## Searching crystals of space group Cm for a chosen band gap

Among 11 crystals of space group Cm, we look for a band gap of 1.212 eV, within 0.100 eV. Calculations with PBE in GPAW handle one candidate at a time. The atomic positions and cells come from an earlier relaxation with PBEsol.

Each candidate comes with a known mean atomic mass:

```
candidate   mean atomic mass (u)
TaNbSb2                   129.34
MgCdS2                     50.21
AlGa5As3P3                 57.77
TaNbP2                     83.95
AlB3PN3                    16.55
TaNb3V2C3                  66.40
Al3Ga3Sb5P                 77.49
ScAl3Ga2N6                 29.12
In2SiGeO7                  40.21
BaSrTi2O6                  41.67
SnGeSiC                    57.86
```

Past calculations on crystals of space group Cm point to a trend. A higher mean atomic mass mostly comes with a smaller band gap. This guides the choice of candidates.

The search opens with TaNbSb2. Its band gap is 0.000 eV.

That is too low, so the next candidate should have a lower mean atomic mass. The choice is TaNbP2, whose mean atomic mass is 83.95 u. It gives 0.000 eV.

The result falls short. We turn to a crystal with a lower mean atomic mass: AlGa5As3P3, at 57.77 u. Its result is 1.147 eV.

The result falls within the tolerance. This is the crystal the search set out to find.